An ionisation energy of 5.36 eV, within 0.06 eV, is sought among 13 films that contain aluminium. Candidates are calculated one after another with PBE in Quantum ESPRESSO.

Earlier calculations provide the band gap of all candidates. They are collected in the table below.

```
candidate         crystal structure                     film  band gap (eV)
Al3Ga2As3P2(100)               Imm2                    4.0 Å          1.939
AlGaInP3(010)                  Imm2                    8.0 Å          1.285
CaLaAlO4(100)                  I4mm                    7.5 Å          3.160
AlGaInN3(100)                     –  10 Å, Ga at the surface          1.026
AlBN2(010)                       Cm                    8.2 Å          2.035
Al3GaAs3P(11-20)                R3m                    6.0 Å          0.382
AlP(11-20)                 wurtzite                   11.7 Å          1.885
Al2InP3(11-20)                 P3m1                    8.0 Å          1.459
LaAl2BiO6(100)                I-42m                    8.1 Å          2.374
GaAlN2(010)                      Cm                    7.9 Å          2.098
CaAl2Si2(11-20)               P-3m1                    8.3 Å          0.444
GaAl3N4(11-20)                 R-3m                    7.3 Å          0.211
Y2Al2SeO5(11-20)                  –  11 Å, Se at the surface          2.754
```

Among films that contain aluminium, a larger band gap mostly goes with a higher ionisation energy, according to earlier results. The search made use of this.

1. The first calculation, for GaAlN2(010), gives 5.70 eV.
2. This is too high. A crystal with a smaller band gap is next. This is AlP(11-20), with a band gap of 1.885 eV. It gives 5.76 eV.
3. Contrary to the rule of thumb, AlP(11-20) gives a result further from the target. The band gap does not account for everything. The search continues. Since the value is above the target, the search moves to a crystal with a smaller band gap, namely Al2InP3(11-20) (1.459 eV), which gives 5.59 eV.
4. From the last two results, a linear estimate gives a band gap of about 0.883 eV. The next candidate is AlGaInN3(100), with 1.026 eV. It gives 5.53 eV.
5. This lies above the target. A smaller band gap is needed. Al3GaAs3P(11-20) has 0.382 eV and gives 5.36 eV.

This is the crystal that was looked for. No further crystals were checked.